Which of 12 crystals of space group Cm has a formation energy of −0.5903 eV/atom within 0.0900 eV/atom? Formation energy is calculated one candidate at a time with PBEsol in VASP 6.6.1.

Each candidate's volume per atom is already known from earlier calculations:

```
candidate     volume per atom (Å³)
Mg3Zn4O7                     11.85
Al2Ga4SbAs5                  23.73
SiSnPb                       31.02
Zr4HfPd2WSi8                 16.02
In4Ag5Sn                     20.82
Al3NiCu3                     12.37
Ta3NbV2AsP5                  14.95
AlInB3N5                      8.20
CdFeSeS                      22.72
GaBiO3                       12.93
Si7GeSn4                     24.64
Y3AlSi6N8O6                  11.35
```

The search is guided by earlier results for crystals of space group Cm: where the volume per atom is larger, the formation energy is mostly higher as well. The first candidate, Al2Ga4SbAs5, gives −0.2949 eV/atom. Above the target, so a smaller volume per atom is tried next. In4Ag5Sn, at 20.82 Å³, gives −0.0003 eV/atom. The result for In4Ag5Sn runs against the rule of thumb, showing that more than volume per atom matters. The search continues. We are above the target. So we look for a smaller volume per atom. Zr4HfPd2WSi8, at 16.02 Å³, gives −0.6360 eV/atom. Close enough to −0.5903 eV/atom, so this is the crystal sought.